Selecting a crystal from crystals that contain strontium by its volume per atom

To find which of 14 crystals that contain strontium reaches a volume per atom of 13.37 Å³ within 0.50 Å³, the candidates are calculated in turn with PBEsol in VASP 6.6.1.

The candidates are listed below together with their mean atomic mass, which does not need to be calculated.

| candidate | structure | mean atomic mass (u) |
|---|---|---|
| SrCu2Sb2 | P-3m1 | 91.6 |
| SrZrHfPbO6 | F-43m | 66.1 |
| SrNdV2O5 | P4/mmm | 46.0 |
| SrTi2PbO6 | Pmm2 | 48.7 |
| SrFe2O3 | Cmmm | 41.2 |
| Sr2VGaO6 | P4/mmm | 39.2 |
| SrGe6N8 | Imm2 | 42.4 |
| K2SrNb2O7 | I4/mmm | 38.6 |
| Sr3Zr3In2C2 | P-4m2 | 79.0 |
| BaSrHf2O6 | Imm2 | 67.8 |
| Sr2N | R-3m | 63.1 |
| SrTiO3 | P2_1/m | 36.7 |
| Sr2ZrHfP4 | P2/m | 71.1 |
| BaSr3CaO5 | Cm | 52.0 |

Earlier results for crystals that contain strontium show that those with a higher mean atomic mass mostly have a larger volume per atom. The next candidate is chosen with this in mind.

The search begins with Sr2ZrHfP4, which gives 22.04 Å³.

The last result exceeds the target, so SrGe6N8 is calculated next, with a lower mean atomic mass of 42.4 u. It gives 13.57 Å³.

This crystal is the one that was looked for, so the search ends here.